Question for this entry: at which biaxial strain in the (010) plane does the volume per atom of Ti2VWO8 (C2/m) come to 10.84 Å³ (within 0.01 Å³)? I answer it with PBE runs in GPAW. I can only run the calculations at -0.5, 0, +0.5 and +1 %.

First setting tried: 0 %. Result: 10.91 Å³.

Result is too high. From physics, stretching a crystal usually gives it more volume. Next I ran -0.5 %, and it gave 10.84 Å³.

Close enough to 10.84 Å³. Search done.